For Si2GeC (R3m) we ask which biaxial strain in the (0001) plane gives a mean nearest-neighbour distance of 2.0807 Å within 0.0020 Å. The answer comes from a series of PBE calculations carried out in VASP 6.6.1. The available settings are 0, +1.5, +3 and +4.5 %, and no others can be used for a run.

The first run, at 0 %, gives 2.0564 Å. At this point the value is too low. Recall that stretching a crystal usually moves its atoms apart. Following this, we move to +1.5 %, which gives 2.0679 Å.

Fitting a straight line through the last two results gives about +3.2 %. The next run is at +3 %, as close as we can get, and it gives 2.0794 Å. That is within the tolerance, and the search ends here.